## Al3Ga2Sb5 (Imm2): finding the biaxial strain in the (100) plane that gives the wanted volume per atom

For Al3Ga2Sb5 (Imm2), which biaxial strain in the (100) plane gives a volume per atom of 28.48 Å³? A result within 0.04 Å³ counts. We find out with PBEsol in VASP 6.6.1. The calculations can be done at -2.25, -1.5, -0.75 and 0 %. No other settings are available.

First run: at 0 %, we get 29.03 Å³.
The last value was too high. Since stretching a crystal usually gives it more volume, the right move is toward -0.75 %. The result there is 28.74 Å³.
A straight line through the last two points meets the target at roughly -1.42 %. So we try -1.5 % next. The result is 28.46 Å³.
The search ends here, after three runs, since this result meets the target within the tolerance.